## How the pressure changes the band gap of AlB7N8 (Cm)

We want the band gap of AlB7N8 (Cm) to equal 3.78 eV, within 0.02 eV. The setting we vary is the pressure. Each run is a GLLB-SC calculation in GPAW. Keep in mind how the structures were prepared. They were relaxed earlier with r2SCAN+D3(BJ). Keep in mind that only a few settings are available. They are 0, 1, 2 and 4 GPa.

Let us start with 0 GPa. The result is 3.89 eV. The first run sat at one end of the range of settings, and its result came out too high. That leaves settings on one side only. The next run, at 1 GPa, gives 3.79 eV. That is what we wanted. The target of 3.78 eV is reached within the tolerance, and the search ends after two runs.